Calculations with PET-OMat-S in UPET 0.3.1 were made to find at which biaxial strain in the (001) plane the mean nearest-neighbour distance of CuAgAu2Sn2 (Cmcm) would come to 2.735 Å, with a tolerance of 0.002 Å. Only the settings -1.2, 0, +1.2 and +2.4 % were open to calculation.

Starting at 0 %, the calculation gave 2.750 Å. The value obtained so far was too high. Since stretching a crystal usually moves its atoms apart, the next run used -1.2 %, which gave 2.736 Å. It fell within the tolerance, so the search stopped at this point.